## Finding the pressure that gives Cs2TlAuI6 (P4/mmm) a chosen density

Calculations with PBE in GPAW 26.7.0 are used to find the pressure at which the density of Cs2TlAuI6 (P4/mmm) comes to 5.2 g/cm³, within 0.1 g/cm³. The choice is limited to 0, 2, 4 and 8 GPa, since these are the only settings at which runs can be made.

The search starts at 2 GPa, with a result of 5.8 g/cm³. It is known that pressure raises the density. As the value obtained so far is too high, the search moves to 0 GPa, and the result there is 5.2 g/cm³. Since this falls within the tolerance, the search is complete after two runs.